**A target longitudinal speed of sound among crystals that contain potassium**

The target is a longitudinal speed of sound of 2.494 km/s with a tolerance of 0.200 km/s, among 14 crystals that contain potassium. Calculations use PBE in VASP, one candidate at a time. The candidates and their known mean atomic masses:

| candidate | mean atomic mass (u) |
|---|---|
| K2AlAgCl6 (Fm-3m) | 42.6 |
| KNbO3 (Amm2) | 36.0 |
| KBiO3 (R-3) | 59.2 |
| CsKTe3 (Cmc2_1) | 111.0 |
| K2NaAlP2 (Ibam) | 31.7 |
| Cs2Rb3KBr6 (Cmmm) | 86.7 |
| RbKSr2Cl6 (Cmmm) | 51.3 |
| K2Ca2AsP (P4mm) | 44.0 |
| Cs3KAg2Sb2 (Pm) | 112.1 |
| K2S (antifluorite) | 36.8 |
| KPbCl3 (cubic perovskite) | 70.5 |
| KTa2AgO6 (P4/mmm) | 60.5 |
| KNiF3 (cubic perovskite) | 31.0 |
| CsK3Se6 (Cm) | 72.4 |

In earlier results on crystals that contain potassium, the longitudinal speed of sound was mostly lower for those with a higher mean atomic mass. This trend guides the choice.

K2NaAlP2 is calculated first and gives 4.793 km/s. The result lies above the target. A crystal with a higher mean atomic mass comes next, CsK3Se6 (72.4 u), and gives 2.503 km/s. CsK3Se6 gives 2.503 km/s and thus meets the target of 2.494 km/s.